Finding a crystal of a chosen density among crystals of four elements

Sought: which of 10 crystals of four elements has a density of 8.15 g/cm³, within 0.20 g/cm³. The density is calculated with PBEsol in VASP, one candidate at a time.

The candidates, with their known mean atomic mass:

| candidate | mean atomic mass (u) |
|---|---|
| AlGa3P3N (Pmm2) | 43 |
| TiSn3Se4S4 (Cm) | 71 |
| CoCuSbAs (P3m1) | 80 |
| TaAsSe2O2 (Cmmm) | 74 |
| KLiMnS2 (I-4m2) | 33 |
| Cd4TeSe2S (Cm) | 96 |
| Li2HSCl (Imma) | 16 |
| Ti2CoNi3Si6 (Amm2) | 42 |
| Ta2Nb2AsP3 (Cm) | 89 |
| GaBiAsP (Pmm2) | 96 |

Previous results for crystals of four elements indicate that a higher mean atomic mass mostly comes with a higher density. Candidates were chosen with this in mind.

The first candidate is TaAsSe2O2, with a density of 7.19 g/cm³. Below target, so the next candidate has a higher mean atomic mass: Ta2Nb2AsP3 at 89 u, giving 9.34 g/cm³. Linear estimate: a mean atomic mass of about 81 u. Nearest remaining candidate: CoCuSbAs, at 80 u. Result: 8.28 g/cm³. This crystal meets the target. The search was completed in three runs.